Search over pressure for CsBr (CsCl type). Target elastic constant C12: 19 GPa within 2 GPa. Each run is a PET-OMAD-S calculation in UPET 0.3.1. The available settings are 0, 2, 4 and 8 GPa. No others can be run.

At 0 GPa, the first calculation gives 8 GPa.

Run one was at an extreme setting. The value was below the target. Only one direction is left to search. 2 GPa was tried next. Result: 18 GPa. The value is within the tolerance. The target was 19 GPa. Runs made: two runs.